Finding a match for a given band gap in crystals of space group Cmc2_1 that contain oxygen

Which of these 10 crystals of space group Cmc2_1 that contain oxygen has a band gap of 2.762 eV, within 0.100 eV? We calculate the band gap one candidate at a time, using HSE06@PBE in GPAW 26.7.0. Geometry relaxation was done with a different method, PBEsol, before these calculations. Candidates and their known mean atomic mass:

| candidate | mean atomic mass (u) |
|---|---|
| Li2SnO3 | 30.1 |
| Si2As2O | 44.4 |
| GePbO2 | 78.0 |
| Si2P2O | 26.8 |
| Na2SiO3 | 20.3 |
| Ge3N2O3 | 36.7 |
| ZnGeO2 | 42.5 |
| Li2SiO3 | 15.0 |
| Li2GeO3 | 22.4 |
| MgGeO2 | 32.2 |

Earlier results on crystals of space group Cmc2_1 that contain oxygen are used here. In that group, the band gap is mostly smaller where the mean atomic mass is higher.

First candidate: GePbO2. Its band gap is 2.313 eV.

Too low. We choose Si2As2O, with a lower mean atomic mass of 44.4 u. It gives 1.658 eV.

Si2As2O breaks the rule of thumb. Its result is further from the target, so the mean atomic mass alone is not enough. The search continues. To raise the result, the search moves to a lower mean atomic mass, selecting MgGeO2 (32.2 u). The value obtained is 2.770 eV.

This is the crystal that was looked for. The search ends after three runs.